# Matching a wanted formation energy among crystals of four elements

The task is to find, among 11 crystals of four elements, one with a formation energy of -2.6016 eV/atom within 0.0900 eV/atom. The formation energy is calculated with PBE in Quantum ESPRESSO 7.5, candidate by candidate.

Earlier calculations have already provided the volume per atom of every candidate:

| candidate | volume per atom (Å³) |
|---|---|
| Cd3Br3ClF2 (Fmm2) | 30.5 |
| Li3Co2SbO6 (C2/m) | 9.8 |
| Ti2NbMoN4 (P3m1) | 10.2 |
| MgTi2ZnO6 (R3) | 10.6 |
| Li2NbCo3O8 (R-3m) | 9.8 |
| ScGaIn2N4 (P3m1) | 14.6 |
| Sr2TiSnO6 (P4/mmm) | 13.0 |
| Ti4AlCdC2 (P-6m2) | 14.6 |
| Sc2TaNbO8 (C2) | 11.3 |
| AlGa2In2P5 (R3m) | 23.1 |
| Be3InSb2P (P-6m2) | 20.0 |

The choice is guided by earlier results for crystals of four elements: there, a larger volume per atom mostly means a higher formation energy.

1. Starting with Sc2TaNbO8, we obtain a formation energy of -3.0879 eV/atom.
2. The result is below the target, so the next candidate has a larger volume per atom. Ti4AlCdC2, at 14.6 Å³, gives -0.6665 eV/atom.
3. A straight line through the last two results puts the target at a volume per atom of about 12.0 Å³. Of the remaining candidates, Sr2TiSnO6 comes nearest (13.0 Å³) and gives -2.6407 eV/atom.

The calculation for Sr2TiSnO6 gives -2.6407 eV/atom, meeting the target. The search ends after three runs.